The pressure at which the shear modulus of LiCoO2 (R-3m) reaches 110.16 GPa, within 1.00 GPa, was sought by calculations at the PBEsol level with Quantum ESPRESSO 7.5. Only the settings 0, 5, 10 and 15 GPa can be used for the runs.

The first run, at 0 GPa, gave 91.25 GPa. A value below the target was obtained in the first run, which used a setting at one end of the range. The search is therefore continued on the one remaining side, with 5 GPa. The result is 101.00 GPa. A straight line through the last two runs reaches the target at about 9.7 GPa. The nearest available setting, 10 GPa, was used next and gave 110.15 GPa. This lies within the tolerance, and the search is ended.